Density among crystals of space group P-6 that contain germanium

We search 14 crystals of space group P-6 that contain germanium for a density of 9.3 g/cm³, within 0.5 g/cm³, calculating one candidate at a time with PBEsol in VASP 6.6.1. The following table lists the mean atomic mass of each candidate, which is already available.

```
candidate    mean atomic mass (u)
Ta3Co3SiGe2                    99
Ga2Pt6Ge                      154
Pt6Si2Ge                      144
Pd3W3Si2Ge                    111
Nb3Co3SiGe2                    70
TaPt6SiGe                     161
Hf3Co3SiGe2                    98
Pd3W3SiGe2                    116
Ge3Sn3P5N3                     55
Ge3Sn3P2N6                     51
Ni3Mo3SiGe2                    71
Fe6SiGeB                       50
Co3Mo3SiGe2                    71
Ge3Sn3P7N                      57
```

For crystals of space group P-6 that contain germanium, earlier results indicate that the density is mostly higher where the mean atomic mass is higher. The choice of candidates follows this. Starting with Pd3W3Si2Ge, the result is 12.8 g/cm³. Above the target, the search moves to a lower mean atomic mass and takes Ni3Mo3SiGe2 (71 u). This gives 9.1 g/cm³. This crystal meets the target of 9.3 g/cm³ within the tolerance, and the search stops.